### Finding the pressure that gives Cu2Se (antifluorite) a target density

Which pressure gives Cu2Se (antifluorite) a density of 7.37 g/cm³, within 0.01 g/cm³? We address this with PBEsol calculations in the unnamed plane-wave code. Calculations are available only at -2, -1, 0, 0.3, 0.7, 1.5, 3, 5, 7.5 and 10 GPa.

The first run, at 0 GPa, gives 7.32 g/cm³. The current result is too low. It is known that pressure raises the density. This points to 3 GPa, which yields 7.53 g/cm³. Fitting a straight line to the last two points gives roughly 0.71 GPa. The nearest setting we can use is 0.7 GPa. It returns 7.37 g/cm³. It matches 7.37 g/cm³ within the tolerance. The search ends after three runs.

The table below gives every run in chronological order.

```json
[
  {"pressure (GPa)": 0, "density (g/cm³)": 7.32},
  {"pressure (GPa)": 3, "density (g/cm³)": 7.53},
  {"pressure (GPa)": 0.7, "density (g/cm³)": 7.37}
]
```